On the choice of biaxial strain in the (001) plane that gives TiO2 (I4_1/amd) a desired strain normal to the plane

Calculations with PBE in SIESTA are used to determine the biaxial strain in the (001) plane at which TiO2 (I4_1/amd) attains a strain normal to the plane of 5.124 %, to within 0.400 %. At our disposal are runs at the settings -3, -1.5, +1.5 and +3 % and at no others, and it is within this set that the answer has to be found.

At +1.5 %, the starting point, the result is -2.150 %. It is known that a crystal that is stretched in a plane usually gets thinner across it. With the current value too low, this fixes the side on which the search must continue, and the run with -3 % returned 4.920 %. This lies within the tolerance, and the search ends here.